Which of 9 tin-doped crystals has a maximum gap near the Fermi level of 1.032 eV, within 0.050 eV? The maximum gap near the Fermi level is calculated for one candidate at a time with PBE+D3(BJ) in the unnamed code.

Before choosing, we collect what is already known. Earlier calculations provide the distance to the site's neighbours for each candidate:

| candidate | crystal structure | defect | mean distance to neighbours (Å) |
|---|---|---|---|
| SiS2 | Ibam | Sn-doped, cell of 48 atoms | 2.40 |
| Bi2SO5 | Aem2 | Sn-doped, cell of 32 atoms | 2.56 |
| Ga3InSe3S | P3m1 | Sn-doped, cell of 32 atoms | 2.69 |
| Al8Se5S3 | Pm | Sn-doped, cell of 32 atoms | 2.64 |
| GaIn2Se3 | P1 | Sn-doped, cell of 36 atoms | 2.75 |
| Bi2SeO5 | Aem2 | Sn-doped, cell of 32 atoms | 2.00 |
| Al4TeSeS2 | P3m1 | Sn-doped, cell of 32 atoms | 2.76 |
| BiSb3Te3S3 | R3m | Sn-doped, cell of 30 atoms | 2.80 |
| Ga3InSe2S2 | P3m1 | Sn-doped, cell of 32 atoms | 2.62 |

Earlier results for tin-doped crystals show that those with a larger distance to the site's neighbours mostly have a smaller maximum gap near the Fermi level. This rule guides the choice of the next candidate.

The first candidate is Sn-doped BiSb3Te3S3. Its maximum gap near the Fermi level comes out as 0.559 eV.

To raise the result, we choose a smaller distance to the site's neighbours. The candidate Sn-doped Al8Se5S3 (2.64 Å) gives 1.066 eV.

The result lies within the tolerance around the target, which makes this crystal the answer to the search.